**Crystals that contain selenium: selection by band gap**

The question addressed was which of 16 crystals that contain selenium would have a band gap of 0.94 eV with a tolerance of 0.09 eV. Calculations with mBJ in VASP were performed on one candidate at a time. Structural relaxation had been carried out separately, with PBE, prior to these calculations. Values of the mean atomic mass, already known for every candidate, are given in the table below.

| candidate | structure | mean atomic mass (u) |
|---|---|---|
| Mg6Te2SeS3 | P31m | 48.0 |
| InAgSeS | I2_12_12_1 | 83.4 |
| CsAlTeSe | Fmmm | 91.6 |
| Cd5HgTeSe2S3 | Pm | 95.4 |
| MgCd3Se4 | P3m1 | 84.7 |
| K2Pt4Se3S3 | Cm | 99.3 |
| Al2Cu2TeSe3 | C2 | 68.2 |
| Mg4Te3Se | Cm | 69.9 |
| Na2Bi2SeS3 | Imm2 | 79.9 |
| Cd5SeS4 | R3m | 76.9 |
| HfSe2 | P4_2/nmc | 112.1 |
| ZnPbTeSe | P3m1 | 119.8 |
| PbSe | rock salt | 143.1 |
| Ag3BiSe3 | R3c | 109.9 |
| PdSnSe | P2_13 | 101.4 |
| In2CdTe2Se2 | C2 | 107.9 |

Among crystals that contain selenium, a higher mean atomic mass had been found mostly to go with a smaller band gap in earlier results. The search made use of this trend.

For Mg4Te3Se, the first candidate, the calculated band gap was 3.08 eV.

Being too high, the result led to the choice of PbSe, a crystal with a higher mean atomic mass of 143.1 u, which yielded 1.02 eV.

This crystal satisfied the requirement of 0.94 eV, and the search closed after two runs.